# Locating a target gap between filled and empty levels within a set of selenium-doped crystals that contain sulfur

Among 13 selenium-doped crystals that contain sulfur, we searched for one with a gap between filled and empty levels of 1.8 eV, within 0.1 eV, calculating one candidate at a time with VASP 6.6.1 at the rev-vdW-DF2 level. The distance to the site's neighbours of each candidate is known from earlier calculations and is listed in the following table.

```
candidate	crystal structure	defect	mean distance to neighbours (Å)
Mo4Te5S3	Cm	Se-doped, cell of 24 atoms	2.573
Mo2TeS3	P3m1	Se-doped, cell of 24 atoms	2.529
GeSnS2	Pmn2_1	Se-doped, cell of 32 atoms	2.773
GaS	P6_3/mmc	Se-doped, cell of 32 atoms	2.452
Zr2TiVS8	P-3m1	Se-doped, cell of 36 atoms	2.584
ZrSnS4	P2/m	Se-doped, cell of 24 atoms	2.732
WMoTeS3	P3m1	Se-doped, cell of 24 atoms	2.555
WMo3S8	Pmm2	Se-doped, cell of 24 atoms	2.532
WMoTe3S	P3m1	Se-doped, cell of 24 atoms	2.541
SbSI	Pnma	Se-doped, cell of 24 atoms	2.788
Ge4SnTe4S	R3m	Se-doped, cell of 30 atoms	2.936
ZnPS3	C2/m	Se-doped, cell of 30 atoms	2.210
BiSI	Pnma	Se-doped, cell of 24 atoms	2.944
```

In earlier results for selenium-doped crystals that contain sulfur, crystals with a larger distance to the site's neighbours mostly had a smaller gap between filled and empty levels, which guides the selection here.

The search starts with Se-doped WMoTeS3, which yields a gap between filled and empty levels of 0.5 eV. As the result is too low, Se-doped ZnPS3 was taken next because of its smaller distance to the site's neighbours, 2.210 Å, and it gives 1.8 eV. The search therefore ends with this crystal, which is the one that was sought.